# Choosing among crystals that contain niobium to match a set Debye temperature

The question here is which of 12 crystals that contain niobium has a Debye temperature of 766 K, to within 20 K. We calculate the Debye temperature for one candidate at a time with PBEsol in the unnamed plane-wave code.

The following table lists the candidates together with their mean atomic mass, known beforehand.

| candidate | structure | mean atomic mass (u) |
|---|---|---|
| NbVC2 | P4/mmm | 42 |
| NbWMo2 | Cmmm | 117 |
| TaNbAg2O6 | R3 | 59 |
| NbRuGe | P-6m2 | 89 |
| TaNbC2 | P-6 | 74 |
| SrNbO3 | cubic perovskite | 46 |
| HfTaNbN3 | I4mm | 82 |
| Ta2NbMo3 | P4/mmm | 124 |
| HfNbV2N4 | P-6m2 | 54 |
| NbVCN | Pmm2 | 42 |
| NbWO4 | Cmmm | 57 |
| Nb2Ni | I4/mcm | 82 |

The choice is guided by earlier results for crystals that contain niobium, in which candidates with a higher mean atomic mass mostly have a lower Debye temperature.

The search begins with TaNbAg2O6, giving 329 K.

Since the value is too low, a crystal with a lower mean atomic mass comes next. That is NbVCN, at 42 u, and it yields 772 K.

This crystal is the one sought, which ends the search after two runs.